At what biaxial strain in the (0001) plane does the band gap of GaAlN2 (P3m1) reach 3.873 eV, within 0.010 eV? We answer this with HSE06@PBE calculations in GPAW. The geometry of each crystal was relaxed earlier, using PBE. Pick from -2, -1, 0, +1 and +2 %. Those are the only settings we can run.

The first run, at 0 %, gives 3.845 eV. We are below the target, but one run gives no direction. The second run, at −2 %, gives 3.943 eV. Draw a straight line through the last two results. It hits the target near −0.6 %. We run at −1 %, the closest setting we have, and get 3.903 eV. The target of 3.873 eV is bracketed by −1 % and 0 %, which are neighbouring settings. Both results still fall outside the tolerance. We report 0 % as the closest, with 3.845 eV. If we draw a straight line between the two results, the target sits at about −0.5 %.